For Ti3Sn (Cu3Au type), we look for the biaxial strain in the (001) plane that gives an in-plane stress of 1.10 GPa within 0.10 GPa. The in-plane stress is calculated with r2SCAN, using VASP. For this question, the set of allowed settings is fixed: -1.6, -0.8, +0.8 and +1.6 %.

At +0.8 %, the first run gives 0.70 GPa. At this point the result is too low. It is known that more stretching needs more tensile stress. Applying this, the next setting is +1.6 %, and the run gives 1.12 GPa. No further runs are needed, because this value is within the tolerance. In total, the search took two runs.